Strain along [111] under uniaxial stress as a control of the volume per atom in ZnO (zinc blende)

For ZnO (zinc blende), we seek the strain along [111] under uniaxial stress giving a volume per atom of 11.705 Å³, with a tolerance of 0.005 Å³, from PET-MAD-S 1.6+D3(BJ) calculations carried out in UPET 0.3.1. Calculations are available only at -0.8, 0, +0.8 and +1.6 %.

A first run at 0 % returns 11.672 Å³.

It is known that stretching a crystal usually gives it more volume. As the result was too low, the search moved to +1.6 % and obtained 11.741 Å³.

From the last two runs, a linear estimate puts the target at about +0.77 %. The closest available setting is +0.8 %, which gives 11.706 Å³.

The result meets the target of 11.705 Å³ within the tolerance, ending the search after three runs.